## Finding the right strain along [001] under uniaxial stress for a target volume per atom of MgZnCd2Te4 (Cm)

For MgZnCd2Te4 (Cm), which strain along [001] under uniaxial stress brings the volume per atom to 32.991 Å³, give or take 0.009 Å³? We find out by running MACE-MPA-0+D3(BJ) in MACE 0.3.16. Calculations can be done at -1, -0.5, 0, +0.5 and +1 % and at no other settings.

The first run, at 0 %, gives 32.926 Å³. So far the result is too low. We know that stretching a crystal usually gives it more volume. That points us to +1 %, and this run gives 33.018 Å³. A straight line through the last two runs reaches the target at about +0.71 %. The nearest available setting is +0.5 %, and it gives 32.972 Å³. The target of 32.991 Å³ lies between the results for +0.5 % and +1 %, but neither is within the tolerance. The closest is +0.5 %, with 32.972 Å³. A straight line between the two results would reach the target at about +0.71 %.

Putting it all together, the runs appear below in the sequence they were carried out.

| strain (%) | volume per atom (Å³) |
|---|---|
| 0 | 32.926 |
| 1 | 33.018 |
| 0.5 | 32.972 |